For EuPd2Ge2 (P4/nmm), I want the pressure that puts the density at 8.962 g/cm³, within 0.050 g/cm³. The runs use PBE in VASP. The available settings are 0, 4, 8 and 12 GPa, and I have no runs between them.

Starting at 8 GPa, I get 9.292 g/cm³. So far the result is too high, and pressure raises the density. I therefore tried 0 GPa next and got 8.651 g/cm³. A straight line through the last two runs reaches the target at about 3.9 GPa. The nearest available setting is 4 GPa, which gives 8.994 g/cm³. This result is within the tolerance, which ends the search after three runs.